Target: a density of 6.34 g/cm³ for LaYO3 (P3m1), tolerance 0.02 g/cm³. Variable: pressure. Calculations: vdW-DF-cx in SIESTA 5.4.2. Only the settings 0, 2.5, 5, 7.5 and 10 GPa can be run.

A first calculation at 0 GPa returns 6.18 g/cm³.

The current value is too low. Since pressure raises the density, the next run uses 5 GPa. It gives 6.40 g/cm³.

Drawing a straight line through the last two points puts the target near 3.6 GPa. The run at 2.5 GPa, the closest available setting, gives 6.30 g/cm³.

The results for the adjacent settings 2.5 GPa and 5 GPa enclose 6.34 g/cm³, yet each lies outside the tolerance. The closest result belongs to 2.5 GPa and amounts to 6.30 g/cm³. Joining the two results by a straight line gives an estimate of about 3.5 GPa for the target.